The question here is at which pressure the density of Cd3Hg2Te5 (R3m) reaches 6.61 g/cm³, within 0.01 g/cm³, and we answer it with r2SCAN calculations in VASP 6.6.1. The calculations can only be carried out at 0, 0.5, 1 and 1.5 GPa, so the answer has to come from among these settings.

The first run, at 0.5 GPa, gives 6.54 g/cm³. Our current value is too low. Physics points the way here: pressure raises the density. Following that, we moved to 1.5 GPa and obtained 6.68 g/cm³.

From a straight line through the previous two points, the target should lie at roughly 1.00 GPa. Running at the nearest setting, 1 GPa, gives 6.61 g/cm³. That is close enough to the target of 6.61 g/cm³, and no further runs are needed.